Looking through crystals that contain zinc for a target value of Young's modulus

Question: which of 14 crystals that contain zinc has a Young's modulus of 62.7 GPa, within 6.0 GPa? The Young's modulus is calculated for one candidate at a time, with SevenNet-l3i5 in SevenNet 0.13.0. Each candidate already has a calculated volume per atom. These are:

| candidate | structure | volume per atom (Å³) |
|---|---|---|
| Zn6Te4SeS | P3 | 27.0 |
| ZnNiSn2 | P-3m1 | 20.0 |
| Zn4TeSe3 | P3m1 | 25.2 |
| MgZn4CdO6 | Cm | 13.1 |
| Mg4Zn3O7 | Cm | 9.9 |
| ZnCd5Se5S | Pm | 28.1 |
| Zn5TeSe3S | Imm2 | 24.1 |
| Mg2Zn2CdO5 | R3m | 13.2 |
| MgZnIn4O8 | F-43m | 13.3 |
| MgZn3Se4 | Pm-3m | 19.8 |
| MgSc3ZnAlO8 | R3m | 11.6 |
| Zn4TeSe2S | I-42m | 24.1 |
| MgZnHg3Te5 | Cm | 34.9 |
| Mg2ZnCdS4 | P4/mmm | 18.6 |

For crystals that contain zinc, earlier results link a larger volume per atom with a lower Young's modulus in most cases. Candidates are picked with this in mind.

Run 1 is Mg2ZnCdS4. Result: 90.5 GPa. To bring the value down, Zn5TeSe3S is chosen (volume per atom 24.1 Å³, larger). Result: 55.3 GPa. The result lies below the target. The next candidate therefore has a smaller volume per atom: ZnNiSn2, at 20.0 Å³, which gives 58.9 GPa. This is the crystal that was looked for, so the search stops here.